### Search over biaxial strain in the (010) plane for a chosen band gap of YScSi2O7 (C2)

Which biaxial strain in the (010) plane gives YScSi2O7 (C2) a band gap of 4.70 eV, within 0.02 eV? Each run is a PBEsol calculation in ABINIT 10.8.3. Runs are limited to 0, +1, +2 and +3 %.

Starting at 0 %, the result is 4.77 eV. First run at an extreme setting: the value is too high. All remaining settings lie on one side of it. Next is +2 %, with a result of 4.64 eV. From a linear estimate, the target lies at about +1.1 %. Running the nearest setting, +1 %: 4.74 eV. Result of the search: no suitable setting. The neighbouring settings +1 % and +2 % give results on either side of 4.70 eV, both outside the tolerance. +1 % comes closest, with 4.74 eV. On a straight line between the two results, 4.70 eV is reached at about +1.4 %.

The runs described so far, in the order they were made:

```
strain (%)  band gap (eV)
0                    4.77
2                    4.64
1                    4.74
```